# Determination of the biaxial strain in the (0001) plane that sets the minimum direct gap of LiNbO3 (R3c)

Target: a minimum direct gap of 3.410 eV for LiNbO3 (R3c), within 0.010 eV. Parameter: biaxial strain in the (0001) plane. Method: LDA in VASP 6.6.1. Only the settings -3, -1.5, 0, +1.5 and +3 % can be run.

The first run, at -1.5 %, gives 3.498 eV. As the value is too high and one run gives no direction, a second calculation is performed at +1.5 %, with the result 3.439 eV. A straight line through the last two runs reaches the target at about +3.0 %. The nearest available setting is +3 %, which gives 3.390 eV. Settings +1.5 % and +3 % are adjacent among those available, and the target of 3.410 eV lies between their results. Neither result is within the tolerance. The closest is that of +3 %, at 3.390 eV. Linear interpolation between the two results reaches 3.410 eV at about +2.4 %.